My aim was to find the biaxial strain in the (0001) plane for which the minimum direct gap of MgZn4S5 (R3m) comes to 2.014 eV with an accuracy of 0.020 eV. I did this with LDA in VASP. My calculations are limited to the settings 0, +1, +2 and +3 %.

I started at 0 % and got 2.199 eV. The starting setting was already at the limit of the range, and the value was too high, so only one direction was left to search. The run with +1 % gave 2.128 eV.

Using the last two runs for a linear estimate, I expected the target at roughly +2.6 %. At +3 %, the closest setting I had, the result was 1.878 eV. A linear estimate from the last two runs put the target at about +1.9 %. I could not use that value exactly, so I ran +2 % instead and obtained 2.001 eV. Since this lies within the tolerance, I took it as the final result and stopped.